Pressure as a control on the lattice parameter c of Hf3Ti4N7 (R-3m)

For Hf3Ti4N7 (R-3m), we search for the pressure that yields a lattice parameter c of 52.228 Å within 0.050 Å, running PET-OMAD-S calculations in UPET 0.3.1. Only the settings 0, 4, 8 and 16 GPa enter the calculations, so the answer must come from among them.

A first run at 0 GPa returns 52.517 Å.

The search now has a value that is too high. Because pressure usually shortens the lattice parameters, it turns to 4 GPa, and this run produces 52.246 Å.

With this result inside the tolerance, the search concludes.